Target lattice parameter b for Lu4PdGe8 (Pmm2): search over pressure

We search for the pressure that brings the lattice parameter b of Lu4PdGe8 (Pmm2) to 3.96 Å, allowing 0.01 Å, using PBE in SIESTA. We can run the calculation at 0, 2.5, 5 and 10 GPa, but not at any other setting.

Starting from 0 GPa, the calculation returns 4.02 Å. So far the result is too high. It is known that pressure usually shortens the lattice parameters. This points to 2.5 GPa as the next setting, which yields 4.00 Å.

The last step went the right way but not far enough, so we continue to 5 GPa. It gives 3.96 Å. The result is close enough to 3.96 Å, and no further runs are needed.